Solution: choosing the biaxial strain in the (11-20) plane that gives NbN (WC type) its wanted minimum optical phonon frequency

Question: which biaxial strain in the (11-20) plane gives NbN (WC type) a minimum optical phonon frequency of 520.6 cm⁻¹, within 2.0 cm⁻¹? It is answered by runs with PET-OMAD-S in UPET. Results can be obtained for -2, -1, 0, +1 and +2 %, and for no other settings.

To begin, 0 % is tried, giving 502.9 cm⁻¹. One run cannot tell which way raises the value, so the next is at −1 %. It gives 511.2 cm⁻¹.

From the last two runs, a linear estimate gives about −2.1 %. Of the settings available, −2 % is nearest: 520.8 cm⁻¹. That result is close enough to the target of 520.6 cm⁻¹, and the search stops after three runs.